**Screening crystals of two elements by minimum direct gap**

The search covers 10 crystals of two elements. The goal is a minimum direct gap of 1.99 eV, within 0.20 eV. Each candidate is calculated in turn with BLYP in Quantum ESPRESSO. The structures were relaxed with r2SCAN before these calculations. The candidates and their known mean atomic mass are as follows:

| candidate | structure | mean atomic mass (u) |
|---|---|---|
| SiO2 | C222_1 | 20 |
| AlN | wurtzite | 20 |
| SiO2 | P6_222 | 20 |
| Si11Sn | Cm | 36 |
| KCl | rock salt | 37 |
| SiGe | I2_12_12_1 | 50 |
| AlN | rock salt | 20 |
| MgTe | NiAs type | 76 |
| Mg2Si | antifluorite | 26 |
| B2O3 | Cmc2_1 | 14 |

The candidates are crystals of two elements. In earlier results for such crystals, a higher mean atomic mass mostly went with a smaller minimum direct gap. This rule guides the search.

The first calculation, for Si11Sn, gives 0.25 eV. That is too low. The next candidate has a lower mean atomic mass. It is Mg2Si, at 26 u, and it gives 1.99 eV. Mg2Si meets the target with 1.99 eV. That took two runs.